# Search over pressure for a target density of Zn3GaNi3Sb (Amm2)

The aim is a density of 9.369 g/cm³ for Zn3GaNi3Sb (Amm2), within 0.030 g/cm³, and the pressure needed for it is determined by calculation (LDA, CP2K 2026.2). Only the settings 0, 4, 8 and 12 GPa are available for the runs.

A first run was made at 0 GPa, giving 8.897 g/cm³. The value obtained so far is too low. Since pressure raises the density, the next run is made with 8 GPa, which gives 9.373 g/cm³. This meets the target of 9.369 g/cm³: at 8 GPa, 9.373 g/cm³ was obtained, after two runs in all. By interpolation between the runs, a value of exactly 9.369 g/cm³ is expected at about 7.93 GPa.